This section looks at the volume per atom of GaP (wurtzite). We look for the biaxial strain in the (10-10) plane where it equals 20.969 Å³, within 0.050 Å³. All runs use PBEsol in GPAW. The runs are limited to -0.8, 0, +0.8 and +1.6 %.

We begin with a run at 0 %. It gives 20.607 Å³. It is known that stretching a crystal usually gives it more volume. The current value is too low, so the next setting was +0.8 %. This run gave 20.837 Å³. From the last two runs, a straight line puts the target near +1.26 %. We use +1.6 %, which is nearest. This gives 21.071 Å³. +0.8 % and +1.6 % are neighbouring settings. Their results enclose the target of 20.969 Å³. Still, both miss the tolerance. The nearer result is for +1.6 %, at 21.071 Å³. A straight line between them meets the target at about +1.25 %.